For ZnSiO3 (Imm2), we search for the strain along [010] under uniaxial stress that brings the volume per atom to 8.726 Å³. A result within 0.010 Å³ counts as a match. The method is PET-OMAD-S, and the program is UPET. Only the following settings are possible for the runs: -3, -2, -1 and 0 %.

The first result, at 0 %, is 8.750 Å³. The value so far is too high. We know that stretching a crystal usually gives it more volume. So the next run used -2 %. It gave 8.637 Å³.

One of the runs at -2 % and 0 % is too high and one is too low. So we choose -1 %, between them. The result is 8.692 Å³. The settings -1 % and 0 % are neighbours. The target of 8.726 Å³ lies between their results. Neither result is within the tolerance. The closest one is 0 %, with 8.750 Å³. A straight line between the two results reaches the target at about -0.4 %.